### Screening crystals that contain bromine by density of states near the Fermi level

Goal: a density of states near the Fermi level of 1.14 states/eV per atom, within 0.04 states/eV per atom, among 8 crystals that contain bromine. Method: WC in FLEUR, applied to one candidate after another. Before these calculations, all structures had been relaxed with PBE. For each candidate, the mean atomic mass is already known:

<table>
<tr><th>candidate</th><th>structure</th><th>mean atomic mass (u)</th></tr>
<tr><td>ZrBrCl</td><td>P4/nmm</td><td>69</td></tr>
<tr><td>Ti2BrN</td><td>P-6m2</td><td>47</td></tr>
<tr><td>CdIBr</td><td>P4/nmm</td><td>106</td></tr>
<tr><td>La3ScBr3</td><td>Pm-3m</td><td>100</td></tr>
<tr><td>FeBr2</td><td>rutile</td><td>72</td></tr>
<tr><td>La3MnBr3</td><td>Pm-3m</td><td>102</td></tr>
<tr><td>La3CoBr3</td><td>Pm-3m</td><td>102</td></tr>
<tr><td>La3GaBr3</td><td>Pm-3m</td><td>104</td></tr>
</table>

We know something from earlier results. In crystals that contain bromine, the density of states near the Fermi level is mostly lower when the mean atomic mass is higher. The search uses this. Starting with La3ScBr3, we obtain 1.36 states/eV per atom. The last result is too high. So the next candidate has a higher mean atomic mass: CdIBr, at 106 u. It gives 0.15 states/eV per atom. Too low. The next choice is La3MnBr3, whose mean atomic mass is lower, at 102 u. Its result is 1.11 states/eV per atom. This is the crystal we were looking for. Its result matches the target, 1.14 states/eV per atom.